## Locating, among crystals that contain germanium, a crystal of given mean nearest-neighbour distance

The question here is which of 9 crystals that contain germanium has a mean nearest-neighbour distance of 1.867 Å, to within 0.030 Å. I calculated the mean nearest-neighbour distance of the candidates one after another with PBE+U, using VASP. The mean atomic mass of each candidate is already known and is listed in the table below.

```
candidate       mean atomic mass (u)
Ti2GeO6 (C222)                  29.4
Zr2GeO6 (C222)                  39.0
MgGeP2 (I-42d)                  39.7
GeO2 (P6_222)                   34.9
ZnGeN2 (R-3m)                   41.5
CdGeP2 (I-42d)                  61.7
Hf2GeO6 (C222)                  58.4
Si2GeO6 (C222)                  25.0
GeCO4 (F-43m)                   24.8
```

For crystals that contain germanium, previous results indicate that the mean nearest-neighbour distance is mostly larger when the mean atomic mass is higher. This guided my selection.

The search opened with Ti2GeO6, which yielded 1.809 Å.

That is too low. Moving to a higher mean atomic mass, I calculated GeO2, whose mean atomic mass is 34.9 u, and found 1.773 Å.

For GeO2 the value moved away from the target rather than toward it. The mean atomic mass therefore does not account for everything, but I kept using it as a guide. With the result too low, I selected Zr2GeO6, which has a higher mean atomic mass of 39.0 u. It yielded 1.860 Å.

This crystal is therefore the one I was looking for.